The task is to find, among 15 crystals that contain oxygen, one with a density of 11.0 g/cm³ (within 0.3 g/cm³). Candidates are calculated one by one using PBE in VASP 6.6.1.

The candidates and their known mean atomic mass are as follows.

| candidate | structure | mean atomic mass (u) |
|---|---|---|
| Cd3O2 | Im-3m | 73.8 |
| ZrO3 | P2_1/m | 34.8 |
| In5O | R-3m | 98.3 |
| TiO3 | P6_3/mmc | 24.0 |
| Zn5O2 | P3m1 | 51.3 |
| Li2TiO2 | P6/mmm | 18.7 |
| Si3O | P6_3/mmc | 25.1 |
| Fe2PbO | P4/nmm | 83.7 |
| Mg2ZnO3 | Cmmm | 27.0 |
| TiO2 | Pbcn | 26.6 |
| Ba2ZrO3 | P6/mmm | 69.0 |
| SrAlO4 | P4mm | 29.8 |
| In2Te2O | P4/nmm | 100.2 |
| Ga2CdO3 | P4/mmm | 50.0 |
| BaHf3O2 | P6mm | 117.5 |

In earlier results for crystals that contain oxygen, the density was mostly higher where the mean atomic mass was higher. This helps decide which candidate to try.

Candidate one is In2Te2O, which gives 6.5 g/cm³. That is below the target. A crystal with a higher mean atomic mass should help, so BaHf3O2 (117.5 u) is next, giving 10.9 g/cm³. This is the crystal we were looking for, so the search stops here.